### Dependence of the volume per atom of HfGeO4 (Cmmm) on biaxial strain in the (001) plane

For HfGeO4 (Cmmm), the biaxial strain in the (001) plane that gives a volume per atom of 11.24 Å³ within 0.02 Å³ is determined with PBEsol, using VASP 6.6.1. Only the settings 0, +1, +2 and +3 % are available for runs.

At 0 %, a value of 10.92 Å³ is obtained in the first run. Because stretching a crystal usually gives it more volume, and the value so far is too low, the search was moved to +1 %. A value of 11.07 Å³ was found. A linear estimate from the last two runs places the target at about +2.1 %. The run is made at +2 %, the nearest available setting, and gives 11.23 Å³. The tolerance is met, and the search is concluded after three runs.